For CdZnS2 (P-4m2), which biaxial strain in the (001) plane brings the Poisson's ratio to 0.346, give or take 0.001? We find out by running PBEsol in Quantum ESPRESSO. Keep in mind that the runs are limited to -2.4, -1.2, 0, +1.2 and +2.4 %.

At +1.2 %, the first result is 0.341. That is too low, and one run cannot tell us which way to go, so we try -1.2 % next. It gives 0.353. Drawing a straight line through the last two results, we expect the target at about +0.2 %. At 0 %, the nearest setting we can use, the result is 0.346. That meets the target, so we stop after three runs.